We look for the biaxial strain in the (010) plane at which NbW2Mo3 (Cmm2) has an in-plane stress of −14.815 GPa. A deviation of up to 1.000 GPa is accepted. Each run is a PBE calculation with VASP. The list of possible settings is fixed: -3, -1.5, +1.5 and +3 %. Runs at other settings are not possible.

The first run, at +1.5 %, gives 6.122 GPa. The last result is too high. The relevant physics is that more stretching needs more tensile stress. −1.5 % lies on the side this suggests. Its result is −7.291 GPa. A straight line through the last two points hits the target near −3.2 %. Running at −3 %, the closest setting, gives −15.476 GPa. That is within the tolerance of the target. The search ends here.